Calculations with PBEsol, performed in the unnamed code, were used to establish at which pressure the volume per atom of MgZn2 (P6_3/mmc) came to 15.0 Å³ within a tolerance of 0.1 Å³. Runs were possible only at the following settings: -2, -1, 0, 0.3, 0.7, 1.5, 3, 5, 7.5 and 10 GPa.

The first run, at 0 GPa, gave 15.9 Å³. The current value was too high, and because pressure lowers the volume per atom, the search turned to the side this implied. At 1.5 GPa the result was 15.6 Å³.

Drawing a straight line through the two most recent results gave an estimate of about 4.50 GPa. At 5 GPa, the nearest setting available, the value was 15.0 Å³. As this was within the tolerance, the search stopped at that point.